# Searching films that contain magnesium for a wanted band gap

Question: which of the 12 films that contain magnesium reaches a band gap of 0.66 eV, within 0.10 eV? It is answered by calculating one candidate at a time with PBE in the unnamed plane-wave code. Known mean nearest-neighbour distances of the candidates, from earlier calculations, are listed below.

| candidate | crystal structure | film | mean nearest-neighbour distance (Å) |
|---|---|---|---|
| CaMgGe(110) | half-Heusler | 14.4 Å | 2.870 |
| MgCdO2(10-10) | R-3m | 5.4 Å | 2.003 |
| MgSe(110) | rock salt | 7.8 Å | 2.585 |
| MgWO4(010) | P2/c | 11.5 Å | 1.870 |
| Mg2SnO4(100) | Pbam | 7.8 Å | 2.002 |
| MgZn4S5(11-20) | R3m | 5.8 Å | 2.306 |
| Mg3ZnO4(11-20) | R-3m | 4.5 Å | 2.051 |
| K2MgMnF6(110) | C2/m | 6.2 Å | 2.081 |
| MgIn5(10-10) | P-62m | 20.2 Å | 3.233 |
| La6MgIn(010) | Cm | 5.6 Å | 3.404 |
| MgAl2In3(10-10) | – | 10 Å, Al at the surface | 2.830 |
| MgBe3O4(11-20) | P3m1 | 5.7 Å | 1.617 |

To choose the next candidate, use the trend seen earlier for films that contain magnesium: those with a larger mean nearest-neighbour distance mostly have a smaller band gap.

1. Candidate one, La6MgIn(010), has a band gap of 0.00 eV.
2. Since the value is too low, the search moves to a smaller mean nearest-neighbour distance. The choice is MgIn5(10-10) (3.233 Å), which gives 0.00 eV.
3. Below the target: a smaller mean nearest-neighbour distance is needed, and CaMgGe(110), at 2.870 Å, gives 0.66 eV.

This is the crystal that was looked for, so the search ends here.